Search for the pressure that gives Al3GaS4 (I-42m) a target lattice parameter a

At which pressure does Al3GaS4 (I-42m) have a lattice parameter a of 7.00 Å? A deviation of up to 0.02 Å is accepted. The search uses PBEsol calculations run in the unnamed code. Runs are possible only at the following settings: 0, 2.5, 5 and 7.5 GPa.

A first run at 7.5 GPa gives 6.87 Å. The last result was too low. It follows from physics that pressure usually shortens the lattice parameters. The search accordingly proceeds to 2.5 GPa. The run gives 7.16 Å. By a straight line through the last two points, the target lies near 5.3 GPa. 5 GPa is the nearest setting available. It yields 7.00 Å. This lies within the tolerance. The search ends after three runs.